The question is which of 10 crystals that contain molybdenum has a minimum direct gap of 1.402 eV, within 0.080 eV. We calculate the minimum direct gap one candidate at a time with r2SCAN in VASP 6.6.1. Before these calculations, the structures were relaxed with a different method, rev-vdW-DF2.

We already have the mean atomic mass for all candidates, as shown in the table.

| candidate | mean atomic mass (u) |
|---|---|
| Mo2Te3Se (P3m1) | 109 |
| MoO3 (Pnma) | 36 |
| MoTe2 (P6_3/mmc) | 117 |
| WMoTe2S2 (P3m1) | 100 |
| Mo2SeS3 (P3m1) | 61 |
| MoO3 (P2_1/m) | 36 |
| W3MoTe8 (Imm2) | 139 |
| MoBr2O2 (Cc) | 58 |
| MoO3 (Cmcm) | 36 |
| W2Mo2Te7S (Cm) | 124 |

Earlier work on crystals that contain molybdenum gives a useful rule of thumb: higher mean atomic mass, mostly smaller minimum direct gap. That is what steers the next pick.

For the first candidate, MoO3 (Pnma), the minimum direct gap is 2.973 eV.

Above target, so on to MoTe2, where the mean atomic mass is higher (117 u). It gives 1.104 eV.

From the last two runs, a linear estimate suggests a mean atomic mass near 104 u. WMoTe2S2 is closest among the rest at 100 u, and it comes out at 1.357 eV.

So this is the one, and the search ends here.